Matching a wanted maximum gap near the Fermi level within gallium-doped crystals

One candidate at a time, r2SCAN calculations in VASP 6.6.1 give the maximum gap near the Fermi level of 11 gallium-doped crystals, until one reaches 0.48 eV within 0.07 eV. The candidates and their distances to the site's neighbours, as found in earlier calculations, are these:

```
candidate,crystal structure,defect,mean distance to neighbours (Å)
Cd3HgS4,P-43m,"Ga-doped, cell of 32 atoms",2.32
Si5GeSn2,P-42m,"Ga-doped, cell of 32 atoms",2.43
Mg2Cd2Te3S,Pmm2,"Ga-doped, cell of 32 atoms",2.75
CaLa2RuO6,R-3,"Ga-doped, cell of 40 atoms",2.01
TiSi2GeO8,Pm,"Ga-doped, cell of 48 atoms",1.94
Si7Ge6C,R3,"Ga-doped, cell of 28 atoms",2.41
Zn2CdO3,Cmc2_1,"Ga-doped, cell of 24 atoms",1.89
ZrC,P6_3mc,"Ga-doped, cell of 36 atoms",2.13
ZnCd3Te4,P-43m,"Ga-doped, cell of 32 atoms",2.78
CaMgC2O6,R-3,"Ga-doped, cell of 40 atoms",1.76
SiC,P6_3mc,"Ga-doped, cell of 32 atoms",2.00
```

Within gallium-doped crystals, earlier results link a larger distance to the site's neighbours to a smaller maximum gap near the Fermi level in most cases. This points the search to the next candidate.

Starting with Ga-doped ZrC, we obtain a maximum gap near the Fermi level of 0.93 eV. To lower the result, we choose Ga-doped Cd3HgS4, whose distance to the site's neighbours of 2.32 Å is larger. The calculation gives 1.07 eV. The result for Ga-doped Cd3HgS4 moved away from the target, against the rule of thumb. So the distance to the site's neighbours is not all that counts, and the search continues. To lower the result, we choose Ga-doped Si5GeSn2, whose distance to the site's neighbours of 2.43 Å is larger. The calculation gives 0.48 eV. This result lies within the tolerance, which identifies the crystal being searched for.